## Selecting from crystals that contain copper by density

Problem: which of 16 crystals that contain copper has a density of 15.644 g/cm³, within 0.500 g/cm³? We calculate the density one candidate at a time, with PW91 in SIESTA.

We already have the mean atomic mass for each crystal. It is shown in the table.

```
candidate    structure  mean atomic mass (u)
AlCuO2            R-3m                    31
CuIr3       Cu3Au type                   160
GaCuAsBr    I2_12_12_1                    72
MgCuPCl           Pmm2                    39
Sr2Cu3I2O4      I4/mmm                    62
CuO           P4_2/mmc                    40
AlNiCu            P3m1                    50
CuIr            P4/mmm                   128
BaCu2O2         I4/mmm                    59
CdCuAg            Imma                    95
CuSbF4            Cmmm                    44
YZn2Cu         Heusler                    71
CuPd         CsCl type                    85
AlCuS2           I-42d                    39
InCu2         P6_3/mmc                    81
InCuO2            R-3m                    53
```

We can use a trend found in earlier results for crystals that contain copper. In these crystals, the density is mostly higher where the mean atomic mass is higher. That guides our choice.

1. A first calculation for CdCuAg yields a density of 9.127 g/cm³.
2. Too low. Next comes CuIr3, with a higher mean atomic mass of 160 u. It yields 18.922 g/cm³.
3. A straight line through the last two results puts the target at a mean atomic mass of about 138 u. Of the remaining crystals, CuIr comes nearest, with 128 u. It gives 15.766 g/cm³.

The tolerance is met. We have found the crystal after three runs.